The aim was to find which of 8 crystals of three elements had a band gap of 1.94 eV, within 0.10 eV. The band gap was calculated for one candidate at a time with PBE+D3(BJ) in GPAW. All structures were taken from prior relaxations with PBE. Each candidate's mean atomic mass was available in advance and is tabulated here.

\begin{tabular}{lrr}
\hline
candidate & structure & mean atomic mass (u) \\
\hline
MgSiN2 & Pna2\_1 & 20 \\
GaInO3 & Pna2\_1 & 47 \\
GaSbTe3 & Cc & 115 \\
AlGaO3 & C2/m & 29 \\
Si3Ge3N8 & Pm & 30 \\
AlIn3Sb4 & Amm2 & 107 \\
Al2SbAs & Pca2\_1 & 63 \\
LiBC & P6\_3/mmc & 10 \\
\hline
\end{tabular}

The choice of candidates followed a trend seen in earlier results for crystals of three elements: where the mean atomic mass was higher, the band gap was mostly smaller.

1. The first candidate was GaSbTe3, with a calculated band gap of 0.65 eV.
2. The result lay below the target. The next candidate, Al2SbAs, had a lower mean atomic mass (63 u) and gave 1.25 eV.
3. Since the value fell short of the target, GaInO3 was chosen for its lower mean atomic mass of 47 u. Its result was 1.44 eV.
4. Below target, so the search moved to a lower mean atomic mass: Si3Ge3N8 (30 u) gave 3.09 eV.

The search ended without a match. Based on the results so far and the rule that guided the search, the wanted crystal was expected to have a mean atomic mass between 30 u and 47 u, but no untried candidate fell in that range. The closest result was that of GaInO3, at 1.44 eV.